Finding the biaxial strain in the (0001) plane that gives Ga7Te10 (R32) the wanted strain normal to the plane

The task is to find the biaxial strain in the (0001) plane at which the strain normal to the plane of Ga7Te10 (R32) reaches 0.345 %, within 0.070 %. We answer this with PET-MAD-S 1.6 calculations in UPET. Runs can only be done at the following settings: -2, -1, +1 and +2 %.

The first run, at +1 %, gives −0.313 %. It helps to remember that a crystal that is stretched in a plane usually gets thinner across it. Our value is too low, so −2 % is the next setting on the right side, and it gives 0.789 %. From the last two runs, a linear estimate puts the target at roughly −0.8 %. We run at −1 %, as close as we can get, and obtain 0.371 %. That falls within the tolerance, so the search is finished.